We determine, through calculations with GLLB-SC in GPAW 26.7.0, the share of Mg replaced by Zn at which the effective hole mass of Mg2SiGeN4 (Pc) equals 1.883 mₑ within 0.060 mₑ. The calculations start from structures that had already been relaxed with PBE. Runs were possible at 0, 25, 50 and 100 % and at no other settings, which limits the question to these points.

A first calculation at 50 % gives 1.400 mₑ.

That value falls short of the target, but one run alone does not tell which way to move, so we add a run at 0 %, which gives 1.895 mₑ.

This meets the target of 1.883 mₑ within the tolerance, and the search stops.

Between the calculated points, a value of exactly 1.883 mₑ would correspond to about 1.2 %.